The target is a phonon-limited electron mobility at 300 K along the stress of 72.68 cm²/(V s) for Sr2HN (R-3m), with a tolerance of 0.20 cm²/(V s). The setting varied is the strain along [11-20] under uniaxial stress. Each run uses PBEsol in Quantum ESPRESSO. The mobility also draws on other calculations: HSE06 bands from VASP, and GGA electron–phonon couplings from Quantum ESPRESSO. Calculations are available only at -1.2, 0, +1.2 and +2.4 %.

The starting point is 0 %. There the value is 66.93 cm²/(V s). This value is too low. One run does not show which way to go. A second run is therefore made at +2.4 %. It gives 73.15 cm²/(V s).

The target lies between the results at 0 % and +2.4 %. The next run is at +1.2 %, between the two. It gives 72.75 cm²/(V s). The tolerance is met. The search took three runs in total.